Among 13 crystals of space group C2/m, which one reaches a mean nearest-neighbour distance of 2.05 Å, within 0.04 Å? We calculate the mean nearest-neighbour distance with PET-MAD-S 1.6 in UPET, candidate by candidate. Each candidate's mean atomic mass is known in advance, as follows:

```
candidate   mean atomic mass (u)
Ge4Te3Se                    94.0
YSc5N6                      33.1
CaCu2Sn2                    80.9
MgGeO3                      29.0
Sc2O3                       27.6
HfZn3AlGa2                  77.3
Hf2Ti3N5                    57.1
ZnSnO3                      46.4
Na2PS3                      28.9
Ni3Sn4                      93.0
Mg5Te3Se2                   66.2
Nb2O5                       38.0
Sr4AlSbO8                   44.8
```

Earlier results for crystals of space group C2/m show a trend. Those with a higher mean atomic mass mostly have a larger mean nearest-neighbour distance. We use this to guide the choice.

Starting with Na2PS3, we obtain 2.31 Å. We are above the target. We pick a crystal with a lower mean atomic mass. That is Sc2O3, with 27.6 u, and it gives 2.07 Å. This is the crystal we were looking for. Its result matches the target, 2.05 Å.